**Selecting one of the crystals of four elements by its effective hole mass**

Which of 12 crystals of four elements has an effective hole mass of 2.1 mₑ, within 0.1 mₑ? To answer this, I calculated the effective hole mass of one candidate after another with LDA in GPAW. The crystal structures had been relaxed with PBEsol before these calculations.

The band gap of each candidate is known from earlier calculations and is listed below.

```
candidate    structure  band gap (eV)
Mg2Zn2Te3Se         Pm          0.648
YAlGa2N4         P-42m          1.547
Ca2TiGeN4          I-4          2.739
Al2Ga2AsP3        Amm2          1.280
SiGeSn2O8         Cmmm          1.169
ZrSi2GeO8         P2/m          1.378
KYSn2O6         P4/mmm          1.451
ZrSiGe4N8          R3m          1.857
Cs2Ge2I3Br3         Cm          0.507
YAl4Ga3N8           Pm          2.376
BaHfAl2O6       P4/mmm          1.978
AgCNO              R3m          1.598
```

For crystals of four elements, earlier calculations show that the effective hole mass mostly rises with the band gap: a larger band gap usually comes with a larger effective hole mass. This guided my choice. The first candidate is ZrSiGe4N8, whose effective hole mass comes out as 0.8 mₑ. To raise the result, I turned to Ca2TiGeN4, which has a larger band gap of 2.739 eV. Its result is 2.0 mₑ. With this result, the crystal meets the target value 2.1 mₑ, and no further candidates were needed.